For Ni (fcc), I searched for the share of Ni replaced by Cu that gives a shear modulus of 67 GPa within 3 GPa, using PBEsol in the unnamed code. The setting can only take the values 0, 25, 50, 75 and 100 %.

The initial calculation at 0 % gives 111 GPa.

Result of the first run is too high, and it was taken at the outermost setting. The search therefore continues on the only side left, with 50 %, giving 74 GPa.

Right direction, too short. Going further, to 75 %, gives 61 GPa.

Between 50 % and 75 % there is no other available setting, and the target, 67 GPa, lies between their results without either one being within the tolerance. 75 % comes closest with 61 GPa. Interpolating linearly gives roughly 63 % for the target.

Below is the complete record of runs, in chronological order.

| share replaced (%) | shear modulus (GPa) |
|---|---|
| 0 | 111 |
| 50 | 74 |
| 75 | 61 |